On the thickness of a hydrogen-capped film with (11-20) faces required for a given electron affinity of SiGe3 (R3m)

For SiGe3 (R3m), the thickness of a hydrogen-capped film with (11-20) faces is sought at which the electron affinity comes to 3.144 eV, within 0.030 eV. Each run is a calculation with HSE06@PBE in GPAW. Prior to these calculations, all structures were relaxed with r2SCAN. The set of settings at which calculations were possible is limited to 4, 6, 7.9 and 9.9 Å.

A first run is made at 4 Å, giving 2.521 eV.

A value that is too low at an extreme setting leaves only one direction open. Accordingly, 7.9 Å was examined next, and it gave 3.011 eV.

The change was in the right direction but insufficient. Continuing in the same direction, a calculation at 9.9 Å gives 3.131 eV.

The target is thus reached within the tolerance, and the search ends here.